Which of these 13 crystals of space group Pmm2 has a formation energy of −0.4225 eV/atom, within 0.0400 eV/atom? We calculate the formation energy with revPBE in SIESTA, one candidate at a time.

For each candidate, the volume per atom is known from previous calculations. We list these values first.

| candidate | volume per atom (Å³) |
|---|---|
| Pb2SeS | 30.07 |
| GaCuAg5Sn | 18.39 |
| Zr3Ti4TaSi8 | 16.40 |
| Ni3Cu2AgBi2 | 16.48 |
| MgCdSeS | 27.45 |
| NbRe2WP4 | 14.90 |
| In2Ni3Cu2Ag | 14.73 |
| Zr3Ti4VSi8 | 16.24 |
| Ni3Cu2AgSn2 | 14.78 |
| Ni3Cu2AgGe2 | 13.31 |
| Sn2SeS | 28.23 |
| CaCdSeS | 31.71 |
| Zr3Ti4NbSi8 | 16.42 |

We can use what is known about crystals of space group Pmm2. In earlier results, those with a larger volume per atom mostly had a lower formation energy, and we choose the next candidate accordingly.

We begin with Zr3Ti4TaSi8, which gives −0.4709 eV/atom. We fell short, so next comes Zr3Ti4VSi8, whose volume per atom of 16.24 Å³ is smaller. Its result is −0.4644 eV/atom. To bring the result up, we pick a crystal with a smaller volume per atom, namely Ni3Cu2AgSn2 at 14.78 Å³. The calculation gives 0.0371 eV/atom. Since we are above the target, we move to a larger volume per atom. The candidate is NbRe2WP4 (14.90 Å³), and it gives −0.3959 eV/atom. This crystal meets the target of −0.4225 eV/atom within the tolerance, so it is the one we were looking for. The search took four runs.